Picking out a crystal with the right longitudinal speed of sound from crystals that contain aluminium

Among 12 crystals that contain aluminium, we look for one whose longitudinal speed of sound comes to 6.913 km/s, allowing 0.200 km/s either way. We calculate the longitudinal speed of sound with PET-OMat-S in UPET, one crystal at a time. For each candidate, the mean nearest-neighbour distance is already known from earlier calculations. The table that follows lists them.

| candidate | mean nearest-neighbour distance (Å) |
|---|---|
| Al2CoIr (Heusler) | 2.5503 |
| Ti2Al2Ni2CuRu (P4mm) | 2.5750 |
| InAlN2 (R-3m) | 2.1554 |
| ScAl3Ga2N6 (P3m1) | 1.9330 |
| Al5As2P3 (Imm2) | 2.4034 |
| AlAg7 (Fm-3m) | 2.9131 |
| Al6PN5 (P3m1) | 1.9401 |
| Al6Co3AgIr2 (P-3m1) | 2.5387 |
| AlTe (rock salt) | 2.9292 |
| Al7InP8 (P-3m1) | 2.5249 |
| ZrMn6Al3As3 (P-6m2) | 2.5592 |
| AlGa3P2N2 (P3m1) | 2.0708 |

Among crystals that contain aluminium, a larger mean nearest-neighbour distance mostly goes together with a lower longitudinal speed of sound, as earlier results show. This gives us a useful hint for choosing the next candidate.

We start with Al6PN5, whose longitudinal speed of sound comes out as 9.458 km/s. To bring the value down, a crystal with a larger mean nearest-neighbour distance is needed. Al7InP8, with a mean nearest-neighbour distance of 2.5249 Å, gives 6.258 km/s. A linear estimate from the last two results suggests a mean nearest-neighbour distance of about 2.4052 Å. Among the crystals still left, Al5As2P3 is nearest, at 2.4034 Å. Its result is 6.832 km/s. This lies close enough to 6.913 km/s, so the search ends with this crystal after three runs.